For BN (P6_3/mmc), the band gap should reach 2.70 eV, within 0.04 eV. The pressure needed is found with GFN1-xTB in tblite. The choice is limited to 0, 1.5, 3 and 4.5 GPa, since runs are possible only there.

At 0 GPa, the first run gives 3.34 eV. At the first setting, which lies at one end of those available, the value is too high. It follows that the next candidate is 1.5 GPa. This run gives 2.96 eV. By a straight line through the last two points the target lies at about 2.5 GPa. The run at 3 GPa, nearest to it, gives 2.72 eV. That is close enough to 2.70 eV. The search needed three runs in all.